Question: at which volume per atom does the pressure of C (bcc) reach -6.0 GPa, within 2.0 GPa? Answered by calculations with RPBE in the unnamed code. Available settings for the runs: 6.283, 7.103, 7.376 and 7.649 Å³. No other values can be run.

The first calculation, at 7.649 Å³, yields -15.0 GPa. Value too low at this point. Because a smaller volume means a higher pressure, the correction points toward 7.376 Å³. Run at 7.376 Å³: -11.2 GPa. A straight line through the last two runs reaches the target at about 7.00 Å³. Nearest available setting 7.103 Å³: -6.5 GPa. That meets the target -6.0 GPa within tolerance. Search stopped after three runs.